### Searching crystals of three elements for a chosen transverse speed of sound

The task is to find, among 10 crystals of three elements, one with a transverse speed of sound of 2.823 km/s, give or take 0.050 km/s. Each candidate is calculated in turn with PET-OMat-S in UPET. The following table shows the mean nearest-neighbour distance of each candidate. These values come from earlier calculations.

| candidate | structure | mean nearest-neighbour distance (Å) |
|---|---|---|
| ScMn2S3 | Immm | 2.577 |
| Fe6CoGe | P4/mmm | 2.464 |
| Fe6CoPt | Amm2 | 2.488 |
| Pt6Si3Ge | C2/m | 2.499 |
| MoSn3S8 | R-3m | 2.519 |
| CdRhGe3 | I4mm | 2.626 |
| TaAl2Co3 | Cm | 2.471 |
| HfV3C4 | C2/m | 2.078 |
| AlNiCu2 | P2/m | 2.502 |
| YbNiSb | half-Heusler | 2.717 |

The choice of candidates draws on a trend seen in crystals of three elements. There, a larger mean nearest-neighbour distance mostly goes with a lower transverse speed of sound.

First up is AlNiCu2, with a result of 2.684 km/s. The result falls short. We turn to a crystal with a smaller mean nearest-neighbour distance: TaAl2Co3, at 2.471 Å. Its result is 2.663 km/s. Against expectation, the result for TaAl2Co3 drifts away from the target. So the mean nearest-neighbour distance is only part of the picture. The search carries on. To bring the result up, Fe6CoGe was tried, having a smaller mean nearest-neighbour distance of 2.464 Å. It gives 2.830 km/s. It lies within the tolerance, so this is the crystal that was sought. The search took three runs.